The question is which of 10 crystals of two elements reaches a density of 3.60 g/cm³, with a tolerance of 0.50 g/cm³. Candidates are calculated individually with PBE in VASP. The candidates and their known mean atomic mass are as follows.

```json
[
  {"candidate": "Ru2C", "structure": "antifluorite", "mean atomic mass (u)": 71.4},
  {"candidate": "LiRe3", "structure": "Fm-3m", "mean atomic mass (u)": 141.4},
  {"candidate": "AlNi", "structure": "P6/mmm", "mean atomic mass (u)": 42.8},
  {"candidate": "Cd2S5", "structure": "C2", "mean atomic mass (u)": 55.0},
  {"candidate": "GaIr5", "structure": "P-3m1", "mean atomic mass (u)": 171.8},
  {"candidate": "AlAs3", "structure": "P6_3", "mean atomic mass (u)": 62.9},
  {"candidate": "CaBr", "structure": "WC type", "mean atomic mass (u)": 60.0},
  {"candidate": "MnO", "structure": "NiAs type", "mean atomic mass (u)": 35.5},
  {"candidate": "NaH2", "structure": "R-3m", "mean atomic mass (u)": 8.3},
  {"candidate": "Si2P", "structure": "P6/mmm", "mean atomic mass (u)": 29.0}
]
```

For crystals of two elements, earlier results link a higher mean atomic mass with a higher density in most cases. Candidates are picked on that basis.

1. The search starts with AlAs3, which gives 4.93 g/cm³.
2. The value exceeds the target, so the search moves to a lower mean atomic mass. Cd2S5, at 55.0 u, gives 3.58 g/cm³.

This crystal meets the target, which ends the search.